## Determination of the strain along [0001] under uniaxial stress at which CdZnS2 (P3m1) attains a specified minimum direct gap

At what strain along [0001] under uniaxial stress does the minimum direct gap of CdZnS2 (P3m1) reach 1.54 eV, within 0.01 eV? Calculations with LDA in SIESTA are used to answer this. The available runs are limited to the settings -3.6, -2.4, -1.2 and 0 %.

Starting at -2.4 %, one obtains 1.59 eV.

The value exceeds the target. As one run does not reveal the direction, -1.2 % is tried next, giving 1.54 eV. The result meets the target within the tolerance, and the search stops here, after two runs.